**Biaxial strain in the (0001) plane and the maximum zone-centre phonon frequency without LO shift of GaInS2 (P-6m2)**

At which biaxial strain in the (0001) plane does the maximum zone-centre phonon frequency without LO shift of GaInS2 (P-6m2) reach 326.7 cm⁻¹, within 2.0 cm⁻¹? MACE-MPA-0+D3(BJ) calculations in MACE 0.3.16 answer this. The answer is limited to the computed settings, which are 0, +1.5, +3 and +4.5 %.

At +4.5 %, the starting point, the result is 294.3 cm⁻¹. Because the first run, at the end of the range, gave too low a value, all remaining candidates lie on one side. The next is +3 %, with a result of 303.9 cm⁻¹. By linear estimate from the last two runs, the target lies near -0.6 %. The run at 0 %, the closest setting available, gives 326.7 cm⁻¹. The result lies within the tolerance, and the search stops here.